For a set of 8 films that contain indium, a candidate with a surface energy of 0.845 J/m², within 0.020 J/m², was sought. The calculations were performed with MACE 0.3.16 and MACE-MPA-0, one candidate at a time. The mean nearest-neighbour distance of each candidate, as known from earlier calculations, is listed in the following table.

| candidate | crystal structure | film | mean nearest-neighbour distance (Å) |
|---|---|---|---|
| InPd(110) | CsCl type | 6.9 Å | 2.805 |
| InBi(010) | Immm | 12.4 Å | 3.099 |
| InBiO3(11-20) | R3c | 8.8 Å | 2.155 |
| GaIn3As4(11-20) | R3m | 6.5 Å | 2.579 |
| InPt2As(100) | Pmn2_1 | 5.6 Å | 2.550 |
| GaInN2(010) | R-3m | 4.8 Å | 2.108 |
| In4Au(110) | Ccce | 8.6 Å | 2.817 |
| AlGaInSb3(11-20) | P3m1 | 6.7 Å | 2.689 |

Earlier results for films that contain indium show that those with a larger mean nearest-neighbour distance mostly have a lower surface energy. This trend was used to guide the choice of candidates.

Initially, GaInN2(010) was calculated, and its surface energy was found to be 1.386 J/m². The value being above the target, the next candidate was GaIn3As4(11-20), which has a larger mean nearest-neighbour distance (2.579 Å). It gave 0.478 J/m². The result lay below the target. Accordingly, a candidate with a smaller mean nearest-neighbour distance was selected, namely InBiO3(11-20) (2.155 Å), which gave 0.844 J/m². After three runs, InBiO3(11-20) was identified as meeting the target of 0.845 J/m², with 0.844 J/m².